### Finding the biaxial strain in the (0001) plane at which Ga2O3 (R-3c) reaches a chosen volume per atom

The aim is a volume per atom of 9.99 Å³ for Ga2O3 (R-3c), within 0.03 Å³, by changing the biaxial strain in the (0001) plane. Each setting was calculated with PET-OMat-S, using UPET 0.3.1. Since the calculations can only be done at -2, -1, 0, +1 and +2 %, the question really comes down to which of these settings gets closest.

Starting at 0 %, the value is 10.10 Å³.
The current result is too high, and stretching a crystal usually gives it more volume. Putting those two together, the next setting to try was -1 %. It gave 9.97 Å³.
That is close enough to 9.99 Å³, so no further runs were needed.